### Bulk modulus across crystals of space group Pm-3m: searching for a target value

To find which of 8 crystals of space group Pm-3m has a bulk modulus of 15 GPa within 3 GPa, I calculated the bulk modulus for one candidate at a time with PBE in Quantum ESPRESSO.

Earlier calculations give the following mean nearest-neighbour distances for the candidates:

```json
[
  {"candidate": "Y4PTe3", "mean nearest-neighbour distance (Å)": 3.02},
  {"candidate": "Na4HCl3", "mean nearest-neighbour distance (Å)": 2.80},
  {"candidate": "Pb4TeSe3", "mean nearest-neighbour distance (Å)": 3.16},
  {"candidate": "Y4PS3", "mean nearest-neighbour distance (Å)": 2.78},
  {"candidate": "Y4PSe3", "mean nearest-neighbour distance (Å)": 2.87},
  {"candidate": "K4H3Br", "mean nearest-neighbour distance (Å)": 3.08},
  {"candidate": "Zr3NbN4", "mean nearest-neighbour distance (Å)": 2.28},
  {"candidate": "Rb8SeS3", "mean nearest-neighbour distance (Å)": 3.41}
]
```

Looking at earlier results for crystals of space group Pm-3m, the ones with a larger mean nearest-neighbour distance mostly show a lower bulk modulus, so the mean nearest-neighbour distance serves as a guide in the choice. First up is Na4HCl3, with a bulk modulus of 23 GPa. To bring the value down, the next candidate needs a larger mean nearest-neighbour distance. That is Y4PSe3, with 2.87 Å, which gives 83 GPa. With Y4PSe3 the value went the wrong way, which shows that the mean nearest-neighbour distance is not the only factor. We are above the target, so I chose Pb4TeSe3, which has a larger mean nearest-neighbour distance (3.16 Å). The calculation gives 44 GPa. A linear estimate from the last two results suggests a mean nearest-neighbour distance of about 3.38 Å. Among those left, Rb8SeS3 is closest with 3.41 Å. Its result is 15 GPa. So this crystal is the one, found after four runs.